Goal: among 12 crystals that contain cadmium, a crystal with a formation energy of -1.718 eV/atom (within 0.090 eV/atom). Each candidate was run singly with PBEsol+D3(BJ) in GPAW 26.7.0. Earlier calculations had given the mean nearest-neighbour distance for every candidate. These values are listed below.

```
candidate	structure	mean nearest-neighbour distance (Å)
KCdF3	cubic perovskite	2.355
BeCd3TeSe3	P3m1	2.477
CdSnO2	I4mm	2.147
CdAg2Au	P-3m1	2.859
BeCdSeS	P3m1	2.261
CdSiN2	R3m	1.824
Li2CdGeO4	C2/m	1.979
In2CdSnP4	I-42m	2.505
CdCu2GeSe4	I-42m	2.396
In2CdSnAs4	I-42m	2.599
MgCdSe2	P3m1	2.561
RbCdF3	cubic perovskite	2.368
```

The next candidate was chosen using earlier results for crystals that contain cadmium, in which a larger mean nearest-neighbour distance mostly came with a higher formation energy. Run 1 was on CdSnO2. The formation energy came to -1.241 eV/atom. Too high, so a crystal with a smaller mean nearest-neighbour distance was taken next: Li2CdGeO4 (mean nearest-neighbour distance 1.979 Å). It gave -1.768 eV/atom. The value fell within the tolerance, so the search ended with this crystal.